Goal: find, among 9 crystals of space group P-3m1, a crystal whose elastic constant C11 is 133.7 GPa within 6.0 GPa. Calculations use PET-MAD-S 1.6 in UPET, one candidate at a time.

From earlier runs, the volume per atom of each candidate is as follows.

| candidate | volume per atom (Å³) |
|---|---|
| InAu3Sn4 | 24.6 |
| Hf3TaNb2C6 | 11.7 |
| GaTlAg2O4 | 13.9 |
| Al2CdCu | 18.6 |
| LiLaCu2P2 | 16.2 |
| GeSn | 29.5 |
| Y2GaInSe6 | 28.9 |
| Ba2ZrHfS6 | 25.6 |
| KTlBr2 | 37.0 |

Guiding the choice: in earlier results for crystals of space group P-3m1, those with a larger volume per atom mostly had a lower elastic constant C11.

1. First candidate: Y2GaInSe6, with an elastic constant C11 of 26.9 GPa.
2. Too low. Next is InAu3Sn4, which has a smaller volume per atom (24.6 Å³), giving 85.3 GPa.
3. The linear estimate from the last two results is a volume per atom of about 21.0 Å³. Of the crystals left, Al2CdCu, at 18.6 Å³, is nearest, and it gives 135.9 GPa.

That meets the target: Al2CdCu comes out at 135.9 GPa. Total: three runs.